### Biaxial strain in the (001) plane needed for a chosen volume per atom in Nb (bcc)

For Nb (bcc), we look for the biaxial strain in the (001) plane that brings the volume per atom to 18.37 Å³, to within 0.02 Å³, using PBE calculations in CP2K 2026.2. For this, the options are -1.5, -0.75, 0, +0.75 and +1.5 %, with nothing outside that list.

First up is +1.5 %, giving 18.46 Å³. The current value is too high. It is known that stretching a crystal usually gives it more volume, so 0 % is the sensible next setting. It gives 18.24 Å³. A straight line through the last two runs reaches the target at about +0.89 %. The nearest available setting is +0.75 %, which gives 18.36 Å³. That falls within tolerance, which finishes the search in three runs.